This search covers 9 crystals of space group Fm-3m. The target is a maximum zone-centre phonon frequency without LO shift of 665.5 cm⁻¹, within 6.0 cm⁻¹. MACE-MPA-0 calculations in MACE are run for one candidate at a time.

The bulk modulus of each candidate is known from earlier calculations. The values are listed below.

| candidate | bulk modulus (GPa) |
|---|---|
| Ba2ScNbSe6 | 47.0 |
| La2AlRuO6 | 192.0 |
| K2TaBiO6 | 120.8 |
| K2TaSbO6 | 151.3 |
| BaSrPb2O6 | 103.7 |
| K2ZrRuO6 | 141.7 |
| LiPb2IO6 | 85.4 |
| K2TaAsO6 | 160.9 |
| Na2TaNbO6 | 182.6 |

The choice of candidates follows a trend seen in earlier results for crystals of space group Fm-3m. In these, a higher bulk modulus usually comes with a higher maximum zone-centre phonon frequency without LO shift.

First, K2TaAsO6 is calculated. The result is 786.1 cm⁻¹. Too high, so we move to a lower bulk modulus. The candidate is K2ZrRuO6, at 141.7 GPa. The calculation yields 774.9 cm⁻¹. The result exceeds the target. So we choose K2TaBiO6, whose bulk modulus is lower at 120.8 GPa. Its result is 753.0 cm⁻¹. The target is lower than this result. A candidate with a lower bulk modulus is therefore chosen. BaSrPb2O6, at 103.7 GPa, gives 669.3 cm⁻¹. This crystal meets the requirement. The search ends after four runs.